**Finding a given density of states near the Fermi level among crystals that contain tantalum**

Among 12 crystals that contain tantalum, the aim is one with a density of states near the Fermi level of 0.55 states/eV per atom, within 0.03 states/eV per atom. Candidates are calculated one after another with PBEsol in Quantum ESPRESSO.

Earlier calculations already give the mean nearest-neighbour distance of every candidate. They are listed below.

```
candidate,structure,mean nearest-neighbour distance (Å)
Ta2NbW2C5,R-3m,2.19
TiTaSiGe,Pmm2,2.58
HfTaSi,Ima2,2.64
TaWCN,R3m,2.13
TaNb4N5,P-6m2,2.21
Ti2TaSi6,C222,2.55
Rb2TaBr6,Fm-3m,2.80
Ta3Al,P6_3/mmc,2.87
Zr2TaC2N,P-3m1,2.26
Ta2Nb2WSi5,R-3m,2.52
TaNbMoC2,R3m,2.14
TiTaAl3Co3,Pmm2,2.56
```

The choice of candidates rests on earlier results for crystals that contain tantalum: those with a larger mean nearest-neighbour distance mostly have a higher density of states near the Fermi level.

The first candidate is Ti2TaSi6, with a density of states near the Fermi level of 0.30 states/eV per atom. Below the target. Rb2TaBr6 has a larger mean nearest-neighbour distance, 2.80 Å, and gives 0.92 states/eV per atom. A straight line through the last two results puts the target at a mean nearest-neighbour distance of about 2.65 Å. Of those left, HfTaSi comes nearest (2.64 Å), and it gives 0.54 states/eV per atom. So this crystal is the one that was wanted, and no further candidates need to be checked.